**Matching a desired density across crystals of space group P-4m2**

The question here is which of 8 crystals of space group P-4m2 has a density of 2.72 g/cm³, within 0.10 g/cm³, with the density calculated for one candidate at a time at the MS2 level in VASP.

The mean atomic mass of every candidate is already known and is listed in the following table.

```
candidate  mean atomic mass (u)
CdZnS2                       60
HgSnSe2                     119
Cd2SeS                       84
Zn2SeS                       60
MgHgSe2                      96
Mg2SeS                       40
Hf3NbO8                      63
Hg2SeS                      128
```

Earlier results for crystals of space group P-4m2 point to a common trend: where the mean atomic mass is higher, the density is mostly higher as well. This relation guided the choice of candidates.

The first candidate is Hg2SeS, whose density comes out as 7.70 g/cm³. The value lies above the target, which points to a candidate whose mean atomic mass is lower. For CdZnS2, with 60 u, the result is 4.50 g/cm³. Because the last value is too high, Mg2SeS is chosen next for its lower mean atomic mass of 40 u, yielding 2.73 g/cm³. The crystal thus satisfies the requirement, and the search concluded after three runs.